## Search over pressure for a target density of states near the Fermi level of TaNb2P3 (I4/mmm)

Target: a density of states near the Fermi level of 0.682 states/eV per atom for TaNb2P3 (I4/mmm), within 0.004 states/eV per atom. Parameter: pressure. Method: PBEsol in VASP 6.6.1. Runs are limited to 0, 4, 8 and 12 GPa.

The first run, at 0 GPa, gives 0.764 states/eV per atom. Run 1 was made at an extreme setting. Its result exceeds the target, which leaves the settings on one side as the only candidates. 8 GPa follows and yields 0.704 states/eV per atom.

The linear estimate is 10.9 GPa. The next run is therefore at 12 GPa, and it gives 0.683 states/eV per atom. This meets the target of 0.682 states/eV per atom within the tolerance, and the search stops here.